A crystal with the wanted effective hole mass among crystals that contain boron

Goal: find a crystal among 9 crystals that contain boron with an effective hole mass of 0.50 mₑ ± 0.02 mₑ. Each candidate gets its own PBEsol run in SIESTA 5.4.2. The crystal structures were relaxed with PBE beforehand. The table lists the minimum direct gap of each candidate, known from previous calculations.

| candidate | structure | minimum direct gap (eV) |
|---|---|---|
| Ga2B3P2N3 | Cm | 1.885 |
| AgBS2 | I-42d | 2.166 |
| Ga3In4BN8 | Pm | 0.354 |
| CuBS2 | I-42d | 1.738 |
| GaInB2N4 | P3m1 | 0.987 |
| AuBS2 | I-42d | 1.834 |
| Al3BAs4 | Cm | 0.378 |
| LiBS2 | I-42d | 2.388 |
| B3P2N | P3m1 | 0.589 |

The choice leans on earlier results for crystals that contain boron, where a larger minimum direct gap has mostly meant a larger effective hole mass.

Ga2B3P2N3 goes first and comes out at 0.36 mₑ.

The result is below the target, so the next candidate should have a larger minimum direct gap. LiBS2 has 2.388 eV and comes out at 0.49 mₑ.

This crystal fits the target of 0.50 mₑ. The search ends here.